### Crystals that contain indium: picking one by its effective hole mass

We have 11 crystals that contain indium and want one whose effective hole mass is 1.798 mₑ, give or take 0.100 mₑ. We calculate the effective hole mass for one candidate after another with LDA in GPAW. The geometry comes from another method: we relax each crystal structure with PBEsol before computing anything else.

We know the minimum direct gap of every candidate from earlier calculations. The table shows them.

```
candidate   structure  minimum direct gap (eV)
AlGa2In3P6       C222                     1.09
Ga4InN5           I-4                     1.33
LiInO2       I4_1/amd                     2.55
Sc3InO6            Cm                     3.64
Al2GaInO6          Cm                     2.83
AlIn2P3         I-4m2                     1.16
InAlN2         Pmc2_1                     1.38
YGa2InO6        P-3m1                     2.16
AlGaIn2O6       P-6m2                     2.09
Ga4InP5           I-4                     1.44
Al2Ga3InP6      P-4m2                     1.32
```

Earlier results for crystals that contain indium show that those with a larger minimum direct gap mostly have a larger effective hole mass. We use that to pick which candidate to try.

We try Sc3InO6 first and find 3.299 mₑ.

Since we're above the target, we try Al2GaInO6, with its smaller minimum direct gap of 2.83 eV. It gives 2.612 mₑ.

Fitting a straight line to the last two results, we land at a minimum direct gap of roughly 1.87 eV. Among those left, AlGaIn2O6 is closest with 2.09 eV, and it gives 1.745 mₑ.

This crystal meets 1.798 mₑ, and we need to look no further.